# Selection of a crystal from crystals of space group P-4m2 for a set volume per atom

To identify which of 11 crystals of space group P-4m2 had a volume per atom of 14.67 Å³ within 0.50 Å³, the candidates were calculated individually with AM05 in VASP 6.6.1.

The mean atomic mass of each candidate was already known and is listed in the following table.

| candidate | mean atomic mass (u) |
|---|---|
| HgCdTe2 | 142.1 |
| NaYCdN2 | 50.5 |
| KYCdN2 | 53.7 |
| Ga3BP2N2 | 38.7 |
| Zn2SO | 44.7 |
| CsYCdN2 | 72.4 |
| Zr3HfO8 | 48.3 |
| RbYCdN2 | 63.0 |
| SiGe2Sn | 73.0 |
| Si2GeC | 35.2 |
| NbV5Sn2 | 73.1 |

In earlier results for crystals of space group P-4m2, crystals whose mean atomic mass was higher mostly also had a larger volume per atom. Candidates were chosen with this in mind. For SiGe2Sn, the first candidate, the calculated volume per atom was 24.94 Å³. As the value exceeded the target, the next candidate was Si2GeC, whose mean atomic mass was lower at 35.2 u. The result was 14.85 Å³. The crystal was therefore the one sought, and the search concluded.